# Search over number of layers for a wanted band gap of WS2 (P6_3/mmc)

Calculations with PBE+D3(BJ) in VASP 6.6.1 were used to find the number of layers at which WS2 (P6_3/mmc) has a band gap of 1.026 eV, within 0.050 eV. Calculations are restricted to the settings 1, 2, 3 and 5 layers, and no others can be run.

A value of 1.927 eV was obtained from the first run, at 1 layer. Since the first run already used an extreme setting and its value came out too high, the search could only continue in one direction. The next run was made at 2 layers, which gave 1.371 eV. The last step went the right way but not far enough, so 3 layers, further on, was run next. It gave 1.150 eV. This moved toward the target but not far enough, and the next run was made further on, at 5 layers. It gave 1.006 eV. This agrees with the target of 1.026 eV within the tolerance. In total, four runs were made.